### Effect of strain along [100] under uniaxial stress on the density of BaCaZrHfO6 (Pm), with a target value in view

Using r2SCAN in VASP, I look for the strain along [100] under uniaxial stress at which BaCaZrHfO6 (Pm) reaches a density of 6.284 g/cm³, within 0.006 g/cm³. Available settings: 0, +1, +2 and +3 %. Calculations at other settings are not possible.

At 0 %, the result is 6.396 g/cm³. My current result is too high, and stretching a crystal usually lowers its density. I therefore chose +2 % and obtained 6.324 g/cm³. Fitting a straight line to the last two runs, I expect the target near +3.1 %. The run at +3 %, the nearest option, gives 6.285 g/cm³. This meets the target within the tolerance, which ends the search after three runs.